This search goes through 13 crystals that contain tin, calculating the volume per atom of each in turn with r2SCAN in VASP 6.6.1, until one reaches 12.800 Å³ within 0.500 Å³. Listed below: the known mean atomic mass of all candidates.

| candidate | mean atomic mass (u) |
|---|---|
| ZrHfSnPb3O9 (Pm) | 76.9 |
| AgAu2Sn3 (P-6m2) | 143.0 |
| SnSbPS6 (R3) | 51.5 |
| LiMgPdSn (P4/nmm) | 64.1 |
| Si6SnPb (R3m) | 61.8 |
| Ag5SnPbO6 (P312) | 73.9 |
| GeSn (Pmma) | 95.7 |
| W2GeSn3 (Cm) | 132.7 |
| InCuSnBi (P3m1) | 126.5 |
| Sr2TiSnO6 (I4/m) | 43.8 |
| Zn3SnO (Pm-3m) | 66.2 |
| Mg4SiSnO8 (P3m1) | 26.6 |
| ScAuSn (half-Heusler) | 120.2 |

Guiding the choice is a trend from earlier results for crystals that contain tin: those with a higher mean atomic mass mostly have a larger volume per atom.

For Zn3SnO, the first candidate, the volume per atom is 15.676 Å³.

That is too high, so a crystal with a lower mean atomic mass is next: SnSbPS6, whose mean atomic mass is 51.5 u. It gives 21.815 Å³.

The result for SnSbPS6 moved away from the target, against the rule of thumb, so mean atomic mass is not all that counts. The search goes on. Since the result exceeds the target, Mg4SiSnO8 follows, with a lower mean atomic mass of 26.6 u, and yields 11.215 Å³.

Linear estimate: a mean atomic mass near 30.3 u. The closest remaining candidate is Sr2TiSnO6 at 43.8 u, which yields 12.633 Å³.

This crystal is the one sought, matching 12.800 Å³. The search ends after four runs.